### Finding the pressure at which ZnBeS2 (P-4m2) reaches a given mean nearest-neighbour distance

Search for the pressure that brings the mean nearest-neighbour distance of ZnBeS2 (P-4m2) to 2.13 Å, within 0.01 Å, using PBEsol calculations in VASP. We are restricted to 0, 1.5, 3 and 6 GPa. Any other setting cannot be run.

The first calculation, at 0 GPa, comes out at 2.17 Å. The result is too high, and pressure usually brings the atoms closer together. Moved to 3 GPa accordingly, which gives 2.15 Å.

Drawing a straight line through the last two points puts the target near 6.0 GPa. The closest setting on offer is 6 GPa. Result: 2.13 Å. That meets the target of 2.13 Å within tolerance. No further runs needed.